The mean nearest-neighbour distance of crystals that contain copper: looking for a target value

The question in this section is which of 9 crystals that contain copper has a mean nearest-neighbour distance of 2.617 Å, to within 0.020 Å. The mean nearest-neighbour distance was calculated one candidate at a time with PBE in the unnamed code.

For each candidate, the known mean atomic mass is shown in the table below.

```
candidate	structure	mean atomic mass (u)
HfZnCu2O4	P-3m1	54.4
CrCuAs	P-62m	63.5
LiCuS	P4_2/mmc	34.2
CuAuSn2	P-6m2	124.5
MgCu5S6	Cm	44.5
Mg2CuGeO4	R3m	31.1
GaCuTeSe	P4/mmm	85.0
Ta3Cu5	P-6m2	107.6
MnCuAuPt	Pmm2	127.6
```

The choice of candidates was guided by earlier results for crystals that contain copper, in which a higher mean atomic mass is mostly accompanied by a larger mean nearest-neighbour distance.

The first candidate is LiCuS, and its mean nearest-neighbour distance comes out as 2.424 Å.

The value is below the target, so the next candidate has a higher mean atomic mass. This is CrCuAs (63.5 u), which gives 2.523 Å.

A linear estimate based on the last two results suggests a mean atomic mass of about 91.3 u. Of the remaining crystals, GaCuTeSe (85.0 u) lies nearest to this, and its result is 2.742 Å.

The closest result obtained was 2.523 Å, for CrCuAs. According to the trend in the results and the guiding rule, a mean atomic mass between 63.5 u and 85.0 u would be needed, but no candidate left to try had a value in that range, and so the search was brought to an end at this point.